We have 12 crystals of three elements. We want one with a volume per atom of 9.470 Å³, give or take 0.800 Å³. Each candidate is calculated separately with MACE-MPA-0+D3(BJ) in MACE.

The mean atomic mass is available for all candidates. Here are the values:

```
candidate  structure  mean atomic mass (u)
GeSn3Se8       P-3m1                  88.4
GaBN2          P-4m2                  27.1
HfGeO4            Pc                  52.5
CaSnO3          P4mm                  41.4
Mg2SiO4       spinel                  20.1
Mg3ZnO4        Pm-3m                  25.3
ZrSi2N4       P2_1/m                  29.1
GaAlSb2       Pmn2_1                  85.1
Lu4SO5            C2                  81.2
Al2AsP          P3m1                  40.0
Hg7Te5Se2         Cm                 157.1
LaTaO4        Cmc2_1                  64.0
```

Here is a rule of thumb for crystals of three elements. When the mean atomic mass is higher, the volume per atom is mostly larger, too. Earlier results support this, and we use it to choose.

1. The search begins with GaAlSb2. Its volume per atom is 28.801 Å³.
2. That is too high. So we want a crystal whose mean atomic mass is lower. We take Mg2SiO4, with a mean atomic mass of 20.1 u. It gives 9.528 Å³.

That is close enough to the target. This crystal is the one, and it took two runs to find.